Determination of the biaxial strain in the (110) plane that yields a target phonon-limited electron mobility at 300 K normal to the strained plane in Si (diamond)

Using Quantum ESPRESSO 7.5 at the PBEsol level, we search for the biaxial strain in the (110) plane at which the phonon-limited electron mobility at 300 K normal to the strained plane of Si (diamond) equals 990.85 cm²/(V s) within 20.00 cm²/(V s). For the mobility, the bands were fitted to HSE06 in VASP, and the electron–phonon couplings come from a GGA in Quantum ESPRESSO. The set of settings at which runs were possible comprises 0, +0.75, +1.5 and +2.25 % and no others.

The search starts at 0 % and returns 1478.37 cm²/(V s).

A result that is too high at the outermost setting leaves only one direction open. The subsequent run therefore used +1.5 %, for which the value was 1127.07 cm²/(V s).

The straight line through the preceding two runs meets the target at roughly +2.08 %. At the nearest available setting, +2.25 %, the result is 998.72 cm²/(V s).

This value lies within the tolerance, and the search therefore ends after three runs.

The runs described above are listed below in the order in which they were carried out.

```
strain (%)  phonon-limited electron mobility at 300 K normal to the strained plane (cm²/(V s))
0                                                                                      1478.37
1.5                                                                                    1127.07
2.25                                                                                    998.72
```